### Searching crystals of space group P3m1 for a target volume per atom

To find which of 12 crystals of space group P3m1 reaches a volume per atom of 14.604 Å³ within 0.700 Å³, the candidates are calculated in turn with PBE in VASP 6.6.1. The mean atomic mass of each candidate is already known and is listed below.

\begin{tabular}{lr}
\hline
candidate & mean atomic mass (u) \\
\hline
Ti5TaC4 & 46.83 \\
Zn2Hg3PbS6 & 94.34 \\
NiPt4Si5 & 97.94 \\
Zn2CdSnO4 & 53.23 \\
Si3Ge7Sn2 & 69.17 \\
LuAlO3 & 49.99 \\
Ir7SiGe & 160.69 \\
AlCo2Ag2P & 65.26 \\
SiGeSn2 & 84.53 \\
VSiC2 & 25.76 \\
Si5Ge6Pb & 65.28 \\
In8Sb4AsP3 & 98.34 \\
\hline
\end{tabular}

For crystals of space group P3m1, earlier results indicate that the volume per atom is mostly larger where the mean atomic mass is higher. The search uses this to decide which candidate to try.

For the first candidate, VSiC2, the calculation gives 11.042 Å³.

Since the value is too low, a candidate with a higher mean atomic mass is chosen next. This is Ti5TaC4, whose mean atomic mass is 46.83 u, and its result is 12.546 Å³.

The last two results, joined by a straight line, meet the target at a mean atomic mass of about 75.66 u. Of the remaining crystals, Si3Ge7Sn2 (69.17 u) is closest. It gives 24.825 Å³.

By a straight line through the two latest results, the target lies near a mean atomic mass of 50.57 u. So next is LuAlO3, at 49.99 u: 12.191 Å³.

From the last two points, a straight line predicts a mean atomic mass of roughly 53.65 u. The nearest remaining crystal is Zn2CdSnO4, with 53.23 u. It yields 15.083 Å³.

This crystal is the one that was looked for, so the search ends here.